At which share of W replaced by Au does the lattice parameter a of W (bcc) come to 3.18 Å, within 0.01 Å? This is determined from PBE calculations carried out in VASP. The set of settings at which runs are possible is limited to 0, 25, 50, 75 and 100 %.

At 75 %, the first calculation yields 3.26 Å. This exceeds the target. To establish which way the value changes, a second run is made at 100 %, with the result 3.30 Å.

The straight line through the two most recent results meets the target at roughly 25 %. At 25 %, the nearest setting that can be used, the calculation gives 3.21 Å. Linear estimation from the last two results places the target near 0 %. The closest setting available is 0 %, where the value is 3.18 Å. The target, 3.18 Å, is thus reached within the tolerance after four runs.